The task is to find, among 9 crystals of space group I4/mmm that contain oxygen, one with a Grüneisen parameter of 1.955 within 0.030. Each candidate is calculated in turn with PBEsol in VASP.

For each candidate, earlier calculations provide the Debye temperature:

```
candidate  elastic Debye temperature (K)
Ba2HfO4                              377
K2HgO2                               216
Na2HgO2                              260
Ba2ZrO4                              403
Bi2TeO2                              245
Rb2HgO2                              172
Cs2HgO2                              140
BaO2                                 345
Ba2SnO4                              375
```

Earlier results for crystals of space group I4/mmm that contain oxygen show that those with a higher Debye temperature mostly have a larger Grüneisen parameter. This guides the choice of the next candidate.

First comes Ba2SnO4. Its Grüneisen parameter is 1.655. Below the target: a higher Debye temperature is needed, and Ba2ZrO4, at 403 K, gives 1.950. That matches the target of 1.955, and the search stops after two runs.